The question addressed here is at which pressure the volume per atom of Ta3AlCo6Ir2 (Cm) reaches 13.08 Å³, within 0.03 Å³, and it is answered by PET-OMat-S calculations in UPET. Calculations are available only at 0, 3, 6 and 12 GPa, so the answer can be given only in terms of these settings.

The search begins at 3 GPa, where the calculation yields 13.24 Å³. The value obtained so far is too high, and since pressure lowers the volume per atom, the next run was placed at 6 GPa, which gave 13.08 Å³. This lies within the tolerance of the target, and the search therefore ends here.